**Picking out one of the crystals that contain nickel by its volume per atom**

The task: find, among 8 crystals that contain nickel, a crystal whose volume per atom is 14.37 Å³, within 0.50 Å³. Each candidate gets its own PBE calculation in VASP. The mean atomic mass is known for all candidates. The table collects it.

\begin{tabular}{lrr}
\hline
candidate & structure & mean atomic mass (u) \\
\hline
AlCoNi & Cm & 48.2 \\
Sm2CdNi2 & P4/mbm & 106.1 \\
Tb11Mg9Ni4 & Cmmm & 91.7 \\
Zr2InNi2 & P4/mbm & 82.9 \\
CrNi3 & Pmmn & 57.0 \\
La3NiGe6 & Cmcm & 91.1 \\
ZnNi2Sn6 & P4/mbm & 99.4 \\
Co3Ni4PtSi4 & Pm & 59.9 \\
\hline
\end{tabular}

For crystals that contain nickel, earlier results link a higher mean atomic mass to a larger volume per atom in most cases. We let this steer the search. For Tb11Mg9Ni4, our first candidate, the volume per atom is 24.44 Å³. The value is too high. Next comes CrNi3, whose mean atomic mass of 57.0 u is lower, and it gives 10.96 Å³. We fit a straight line to the last two results and read off a mean atomic mass of about 65.8 u. Next is Co3Ni4PtSi4, whose mean atomic mass of 59.9 u is closest. It gives 11.40 Å³. We need a higher value, so we choose Zr2InNi2, with a higher mean atomic mass of 82.9 u. Its result is 17.43 Å³. The four runs do not produce a match. We expect the wanted crystal to have a mean atomic mass between 59.9 u and 82.9 u, based on the results so far and the guiding rule, yet no untried candidate falls between these values. The closest result remains 11.40 Å³, for Co3Ni4PtSi4.